We look for the thickness of a film with (001) faces at which the work function of In (bcc) reaches 3.67 eV within 0.01 eV, and answer this with PBEsol calculations in SIESTA 5.4.2. Before these calculations, the crystal structures are relaxed with PBE. Calculations are possible at 5.7, 9.5, 13.3 and 17.2 Å and at no intermediate or further settings.

At 17.2 Å, the first run yields 3.56 eV. A first result below the target at the outermost setting leaves only one direction open. The search therefore turns to 13.3 Å and finds 3.67 eV. The result meets the target within the tolerance, and the search stops after two runs.